# Picking one of the crystals of space group P-3m1 by its maximum zone-centre phonon frequency without LO shift

Among 16 crystals of space group P-3m1, we look for a maximum zone-centre phonon frequency without LO shift of 226.8 cm⁻¹. Anything within 20.0 cm⁻¹ will do. The maximum zone-centre phonon frequency without LO shift comes from PBEsol calculations in VASP, done for one candidate after another. Before we start, here is the volume per atom of each candidate, taken from earlier calculations.

```
candidate  volume per atom (Å³)
Rb2PtC2                  25.729
Nb4Ru2CN                 13.446
Zr2TaC2N                 11.801
AlGa2Co2                 13.244
TaNbN2                   10.592
K2AgI3                   36.385
K2AgCl3                  26.156
Pt2Si3                   15.803
HfWN2                    10.689
K2AgBr3                  30.062
Ti3Cu2Mo                 14.387
Na2AlGaO4                11.780
NaIrS2                   17.823
Pb3SeS2                  26.583
SnPb2S3                  25.025
Bi3Se2S                  26.024
```

For crystals of space group P-3m1, past results show a trend. When the volume per atom is larger, the maximum zone-centre phonon frequency without LO shift is mostly lower. We let this guide the search.

Our first calculation is for HfWN2. It gives 577.3 cm⁻¹. Since the value exceeds the target, the next candidate should have a larger volume per atom. This is NaIrS2, at 17.823 Å³, which yields 343.6 cm⁻¹. Above the target, so the next candidate should have a larger volume per atom. SnPb2S3, at 25.025 Å³, gives 234.8 cm⁻¹. This crystal meets the target, 226.8 cm⁻¹, and we stop after three runs.